The question here is at which strain along [001] under uniaxial stress the mean nearest-neighbour distance of InS (I4/mcm) reaches 2.727 Å, within 0.001 Å. Calculations with PBE in Quantum ESPRESSO answer it. Keep in mind that we can only run the calculations at -0.75, 0, +0.75 and +1.5 %, so the answer has to be one of those settings.

The first run, at +1.5 %, gives 2.736 Å.

The current result is too high, and stretching a crystal usually moves its atoms apart. Putting those two together, the next setting to try was +0.75 %. It gave 2.727 Å. This is close enough to the target of 2.727 Å, and the search ends after two runs.